Target: shear modulus of 31.3 GPa, tolerance 0.7 GPa. Candidates: 12 crystals of space group R3m that contain phosphorus. Method: PET-OMat-S. Program: UPET 0.3.1. Calculations are made one candidate at a time.

For each candidate, the formation energy from earlier calculations is as follows.

```
candidate    formation energy (eV/atom)
Al2In3As3P2                      -0.319
Ga5Sb2P3                         -0.232
Ga5As4P                          -0.342
Al7As3P4                         -0.556
In4As3P                          -0.228
Ga5As2P3                         -0.376
In7As3P4                         -0.225
In5B2As3P4                        0.152
In4CdP4Se                        -0.297
Al2BiP                           -0.135
Ga7As3P4                         -0.373
AlGa3Sb3P                        -0.180
```

For crystals of space group R3m that contain phosphorus, earlier results indicate that formation energy and shear modulus mostly move in opposite directions: a higher formation energy goes with a lower shear modulus. This relation is used to select candidates.

Starting with In4CdP4Se, the calculation yields a shear modulus of 27.3 GPa.

Since the value falls short of the target, the search moves to a lower formation energy. Ga5As2P3, at -0.376 eV/atom, gives 43.9 GPa.

A straight line through the last two results puts the target at a formation energy of about -0.316 eV/atom. Of the remaining candidates, Al2In3As3P2 (-0.319 eV/atom) comes nearest. It gives 31.3 GPa.

This is the crystal that was looked for. No further candidates are examined.